**Finding the biaxial strain in the (0001) plane at which LaZnNi2 (P6_3/mmc) reaches a given density**

The question was which biaxial strain in the (0001) plane gave LaZnNi2 (P6_3/mmc) a density of 8.706 g/cm³, within 0.020 g/cm³. It was answered with calculations using PBEsol in VASP 6.6.1. Only the settings -2.4, -1.2, 0, +1.2 and +2.4 % were available for the runs.

The first run, at 0 %, gave 8.487 g/cm³. The run left the value too low. As stretching a crystal usually lowers its density, the setting was moved to -1.2 %, and the result was 8.593 g/cm³.

The last two runs, joined by a straight line, pointed to about -2.5 %. At -2.4 %, the closest available setting, the result was 8.709 g/cm³. The result lay close enough to the target of 8.706 g/cm³, so the search stopped here.